**Screening crystals that contain boron by density**

We search 12 crystals that contain boron for a density of 4.47 g/cm³, within 0.20 g/cm³. Candidates are calculated one by one with PBE in VASP 6.6.1.

The table gives the known mean atomic mass of each candidate.

| candidate | structure | mean atomic mass (u) |
|---|---|---|
| B3C | R-3m | 11.11 |
| RuB5 | F-43m | 25.85 |
| B3N2Cl | P6/mmm | 15.98 |
| B3AsN2 | P3m1 | 22.56 |
| Mg3B | P4/mmm | 20.93 |
| BSe | NiAs type | 44.89 |
| Sr2B2C | P-3m1 | 41.77 |
| BSe3 | Cu3Au type | 61.93 |
| Re2B | Pnnm | 127.74 |
| Yb3BP3 | Pm-3m | 88.98 |
| BSe2 | P4/nmm | 56.25 |
| LiScBH4 | F-43m | 9.53 |

Earlier results for crystals that contain boron link the two properties: a higher mean atomic mass usually means a higher density. We use this to choose. We start with B3C, which gives 2.20 g/cm³. Since the value is too low, the next candidate has a higher mean atomic mass. That is RuB5, with 25.85 u. Its result is 5.86 g/cm³. A linear estimate from the last two points gives a mean atomic mass of about 20.25 u. Of those left, Mg3B comes nearest, with 20.93 u. It gives 1.66 g/cm³. This lies below the target. We move to a higher mean atomic mass and pick B3AsN2 (22.56 u). It gives 4.46 g/cm³. This crystal fits. No further candidate is needed.